At which pressure does the density of CdPbTe2 (P-6m2) come to 6.11 g/cm³, within 0.07 g/cm³? We settle this by calculations with rev-vdW-DF2 in VASP. Calculations are available only at the following settings: 0, 1.5, 3 and 4.5 GPa.

The first run, at 0 GPa, gives 5.72 g/cm³. With the result too low, we can rely on a simple physical fact: pressure raises the density. The setting that this suggests next is 3 GPa, and it gives 6.47 g/cm³.

Drawing a straight line through the two most recent results, the target lies at roughly 1.6 GPa. At the nearest setting, 1.5 GPa, the result is 6.13 g/cm³. This is close enough to 6.11 g/cm³ to end the search, which took three runs in total.